Which of 11 crystals of the CsCl type has a product of resistivity and mean free path of 5.75 ×10⁻¹⁶ Ω m², within 0.40 ×10⁻¹⁶ Ω m²? Calculations with PBEsol in Quantum ESPRESSO 7.5 are run for one candidate at a time. The table below lists the volume per atom for each candidate. These values come from earlier calculations.

\begin{tabular}{lr}
\hline
candidate & volume per atom (Å³) \\
\hline
MnAl & 12.39 \\
LaHg & 28.23 \\
ScCd & 21.18 \\
ScAl & 18.68 \\
CrFe & 10.85 \\
AlCu & 12.87 \\
TiCo & 12.64 \\
ZrRu & 16.86 \\
YZn & 21.77 \\
VW & 14.15 \\
CaLi & 30.60 \\
\hline
\end{tabular}

For crystals of the CsCl type, those with a larger volume per atom have mostly shown a larger product of resistivity and mean free path in earlier results. The choice of the next candidate follows this pattern.

First, YZn is examined. Its product of resistivity and mean free path is 10.02 ×10⁻¹⁶ Ω m².

This result is too high. A crystal with a smaller volume per atom is taken next. This is VW, with a volume per atom of 14.15 Å³, and it gives 5.87 ×10⁻¹⁶ Ω m².

It meets the target of 5.75 ×10⁻¹⁶ Ω m² within the tolerance. The search ends after two runs.